# Determination of the share of K replaced by Rb that gives K3Ta3B2O12 (P-62m) the required formation energy

Calculations with PBEsol in GPAW are carried out at several settings of share of K replaced by Rb in order to determine where the formation energy of K3Ta3B2O12 (P-62m) reaches -2.675 eV/atom, within 0.001 eV/atom. Calculations are available only at the following settings: 0, 33.3, 66.7 and 100 %.

An initial calculation at 100 % yields -2.662 eV/atom. With the first run placed at the limit of the range and its value above the target, the choice of direction is fixed. The workflow proceeds to 33.3 %, for which the result is -2.671 eV/atom. On a linear estimate from the last two runs, the target lies near 4 %. The closest setting available is 0 %, and the result there is -2.676 eV/atom. This is sufficiently close to -2.675 eV/atom, and the search concludes at this point.